This memo reports a search among 11 films that contain mercury for one with an ionisation energy of 5.22 eV, to within 0.04 eV. Candidates are calculated one after another with r2SCAN using the unnamed plane-wave code. The table below lists the band gap of each candidate, taken from earlier calculations.

```
candidate	crystal structure	film	band gap (eV)
HgZnTe2(110)	I-42d	13.4 Å	1.21
Ag2HgSiTe4(100)	I-42m	6.3 Å	1.22
Mg2Hg2SeS3(11-20)	R3m	8.4 Å	2.00
Mg2ZnHgO4(010)	Amm2	15.9 Å	0.77
ZnCd2Hg3Te3S3(010)	Cm	19.5 Å	0.45
ZnHgS2(10-10)	P6_3mc	3.4 Å	1.68
CdHgS2(100)	Pna2_1	3.6 Å	1.71
Hg2Pb3Te5(11-20)	–	11 Å, Hg at the surface	0.63
Mg2Zn2HgSe5(100)	I-4m2	8.3 Å	1.73
Sr3Hg2PbCl12(11-20)	–	8 Å, Hg at the surface	2.72
Mg2CdHgTe4(11-20)	P3m1	6.9 Å	2.17
```

Earlier results for films that contain mercury show that those with a larger band gap mostly have a higher ionisation energy. This guides the choice of candidates.

1. Run 1: Mg2CdHgTe4(11-20), with 5.69 eV.
2. That is too high, so a crystal with a smaller band gap is next: HgZnTe2(110), with a band gap of 1.21 eV. It gives 5.25 eV.

That matches the target of 5.22 eV, and the search ends after two runs.